**Selecting a crystal by linear thermal expansion coefficient at 300 K from crystals that contain germanium**

Of 10 crystals that contain germanium, one is sought whose linear thermal expansion coefficient at 300 K comes to 9.1 ×10⁻⁶/K, within 0.4 ×10⁻⁶/K. Each candidate is calculated in turn with PET-OMAD-S in UPET 0.3.1.

From earlier calculations, the candidates have the following values of shear modulus:

| candidate | structure | shear modulus (GPa) |
|---|---|---|
| PtGe2 | fluorite | 10.2 |
| Hf3Ge | Pm-3n | 50.5 |
| NiGe2 | fluorite | 31.1 |
| SiGe | P-3m1 | 46.6 |
| Ca3GeN | Pm-3m | 42.7 |
| SiGe3 | P-4m2 | 42.7 |
| CaMgGe2O6 | R-3 | 65.6 |
| Mg2SiGeO6 | R3 | 107.6 |
| Ni2SiGe3 | Pn-3m | 34.8 |
| Si3Ge | P-3m1 | 48.0 |

Among crystals that contain germanium, a higher shear modulus has mostly gone with a smaller linear thermal expansion coefficient at 300 K in earlier results, and the search uses this as a guide.

The first candidate is Mg2SiGeO6, with a linear thermal expansion coefficient at 300 K of 7.1 ×10⁻⁶/K. This is too low, so the next candidate has a lower shear modulus: Hf3Ge, at 50.5 GPa. It gives 9.4 ×10⁻⁶/K. This crystal meets the target of 9.1 ×10⁻⁶/K within the tolerance and is the one that was looked for.